# Finding the biaxial strain in the (0001) plane at which GeBi4Te7 (P-3m1) reaches a target in-plane stress

For GeBi4Te7 (P-3m1), we look for the biaxial strain in the (0001) plane that gives an in-plane stress of −2.04 GPa within 0.20 GPa. Each run is a calculation with rev-vdW-DF2 in Quantum ESPRESSO. Calculations can be carried out only at the following settings: -3, -1.5, +1.5 and +3 %.

At +3 %, the calculation yields 1.76 GPa.

It is known that more stretching needs more tensile stress. With the present value too high, the search therefore continues with +1.5 %, and the result is 0.92 GPa.

According to a straight line through the last two points, the target lies at roughly −3.8 %. At −3 %, the nearest available setting, the value is −2.11 GPa.

With this value the target of −2.04 GPa is met within the tolerance, and the search is finished.